We search 12 crystals that contain molybdenum for one with a Debye temperature of 344 K to within 3 K. Candidates are calculated one after another using EAM in LAMMPS 22 Jul 2025.

Earlier calculations provide the volume per atom for every candidate. These values are collected below.

<table>
<tr><th>candidate</th><th>structure</th><th>volume per atom (Å³)</th></tr>
<tr><td>W4Mo3</td><td>Fmmm</td><td>15.84</td></tr>
<tr><td>Ta3Mo5</td><td>Pmmm</td><td>16.37</td></tr>
<tr><td>TiMo3</td><td>P4/mmm</td><td>15.95</td></tr>
<tr><td>TaW2Mo2</td><td>C2/m</td><td>16.17</td></tr>
<tr><td>TaW2Mo</td><td>P4mm</td><td>16.27</td></tr>
<tr><td>AlAgPt2Mo12</td><td>P2/m</td><td>16.26</td></tr>
<tr><td>WMo</td><td>P4/nmm</td><td>15.82</td></tr>
<tr><td>TiTaMo2</td><td>P2/m</td><td>16.57</td></tr>
<tr><td>Ta4WMo5</td><td>P4/mmm</td><td>16.54</td></tr>
<tr><td>TiTaMo2</td><td>Heusler</td><td>16.50</td></tr>
<tr><td>W3Mo5</td><td>Cmm2</td><td>15.75</td></tr>
<tr><td>Ta3Mo5</td><td>Im-3m</td><td>16.39</td></tr>
</table>

For crystals that contain molybdenum, earlier results indicate that the Debye temperature is mostly lower when the volume per atom is larger. The search makes use of this.

The first candidate is W4Mo3, with a Debye temperature of 404 K. This is too high, so a crystal with a larger volume per atom comes next: Ta3Mo5 (Pmmm), whose volume per atom is 16.37 Å³. It gives 364 K. The result lies above the target. Moving to a larger volume per atom, we calculate Ta4WMo5 (volume per atom 16.54 Å³) and find 344 K. For Ta4WMo5 we obtain 344 K, which meets the target after three runs.